Calculations with PBE+D3(BJ) in VASP are used to find the strain along [1-100] under uniaxial stress that brings the volume per atom of VSn2Se3S3 (P3m1) to 21.90 Å³, within 0.01 Å³. Calculations are available only at the following settings: -3.6, -2.4, -1.2 and 0 %.

At 0 %, the first run yields 21.99 Å³.

It is known that stretching a crystal usually gives it more volume. As the value is too high, the search moves to -1.2 % and obtains 21.90 Å³.

The result meets the target of 21.90 Å³ within the tolerance, so no further run is needed. The search took two runs.